## Finding the thickness of a film with (11-20) faces that gives MgCdTe2 (P3m1) its wanted band gap

We ask at which thickness of a film with (11-20) faces the band gap of MgCdTe2 (P3m1) reaches 2.20 eV, within 0.03 eV, and answer this with calculations using PBEsol in the unnamed plane-wave code. Only the settings 4.6, 6.9, 9.1 and 11.4 Å enter the calculations, so the answer must come from among them.

We begin at 11.4 Å and obtain 1.92 eV. Because the opening run already sits at the end of the range and falls short of the target, the search can only continue in one direction. The next run uses 6.9 Å and yields 2.19 eV. This meets the target of 2.20 eV within the tolerance, so no further runs are needed.